## Tuning the volume per atom of Si3N4 (I-43d) by pressure

The aim here is to find the pressure at which Si3N4 (I-43d) has a volume per atom of 9.57 Å³, to within 0.03 Å³. The runs were done with PBE in Quantum ESPRESSO. Bear in mind that we can only look at 0, 5, 10, 15 and 20 GPa, since those are the settings for which runs can be done here.

A first calculation at 0 GPa yields 9.77 Å³. The value so far is too high. Since pressure lowers the volume per atom, the next setting to try is 5 GPa, which gives 9.58 Å³. That is close enough to the target of 9.57 Å³, and the search ends.